## Crystals of space group Cm: screening by volume per atom

12 crystals of space group Cm. Looking for a volume per atom of 21.605 Å³ (within 0.300 Å³). One calculation per candidate, PET-OMat-S+D3(BJ) in UPET 0.3.1.

Table of candidates with their known mean atomic mass:

| candidate | mean atomic mass (u) |
|---|---|
| Ga4In2Se3S3 | 70 |
| MnCdS2 | 58 |
| Cd5PbTeSeS4 | 92 |
| AlGaIn2As3P | 73 |
| Ga3BSbAs3 | 71 |
| In8Se5S3 | 88 |
| TaNb3As2P2 | 84 |
| Al3InSb2P2 | 63 |
| Sb2Te2Se | 116 |
| ScBi2SbTe3S3 | 106 |
| K2Na2H4SeS3 | 25 |
| AlGa3InAsP4 | 55 |

Earlier results on crystals of space group Cm: mean atomic mass and volume per atom mostly rise together. A higher mean atomic mass usually means a larger volume per atom. This guides which candidate to try. First candidate: Cd5PbTeSeS4. Volume per atom: 28.040 Å³. The value is too high. With a lower mean atomic mass of 55 u, AlGa3InAsP4 is next and gives 21.647 Å³. Result for AlGa3InAsP4 is 21.647 Å³, close enough to 21.605 Å³. Search ends after two runs.